For WSnO5 (Pmc2_1), the strain along [001] under uniaxial stress is sought at which the density comes to 5.573 g/cm³, within 0.010 g/cm³. Each run is a calculation with PBEsol in the unnamed code. The set of settings at which calculations were possible is limited to -2, -1, 0, +1 and +2 %.

A first run is made at +1 %, giving 5.623 g/cm³. The value obtained so far is too high. Since stretching a crystal usually lowers its density, the next run uses +2 %, which gives 5.573 g/cm³. The result is therefore within the tolerance, and the search concludes.